**Crystals that contain mercury screened for a target density of states near the Fermi level**

Which of the 11 crystals that contain mercury reaches a density of states near the Fermi level of 0.396 states/eV per atom, within 0.009 states/eV per atom? The candidates are calculated in turn with LDA, using CP2K. Values of the mean nearest-neighbour distance from earlier calculations are available for all candidates and are listed below.

```
candidate             mean nearest-neighbour distance (Å)
Zn2InHg (F-43m)                                     2.925
Cu2HgPbTe4 (I-42m)                                  2.616
Zn2HgAsP (P4mm)                                     2.495
YHg (CsCl type)                                     3.131
HgSe (NiAs type)                                    2.837
Zn2HgSn (F-43m)                                     2.944
InHg (R-3m)                                         2.979
Ni4Hg3Si3 (Pm)                                      2.383
HgTe (P6_3/mmc)                                     2.818
CdHgTeSe (P4/mmm)                                   2.901
Hg2Ge (antifluorite)                                2.818
```

Since earlier results for crystals that contain mercury show that a larger mean nearest-neighbour distance mostly comes with a higher density of states near the Fermi level, the candidates are chosen with this in mind. The first candidate is HgSe, and its density of states near the Fermi level comes out as 0.313 states/eV per atom. This is too low, so a crystal with a larger mean nearest-neighbour distance is chosen next: CdHgTeSe, with a mean nearest-neighbour distance of 2.901 Å. It gives 0.373 states/eV per atom. The last two results indicate, by a linear estimate, a mean nearest-neighbour distance of roughly 2.926 Å. Among those left, Zn2InHg with 2.925 Å is nearest, and its result is 0.348 states/eV per atom. This departs from the rule of thumb: Zn2InHg lies further from the target. The mean nearest-neighbour distance is thus not the only factor, and the search proceeds. Since the value lies below the target, InHg follows, with its larger mean nearest-neighbour distance of 2.979 Å. It yields 0.400 states/eV per atom. This crystal is therefore the one that was sought, and the search ends here.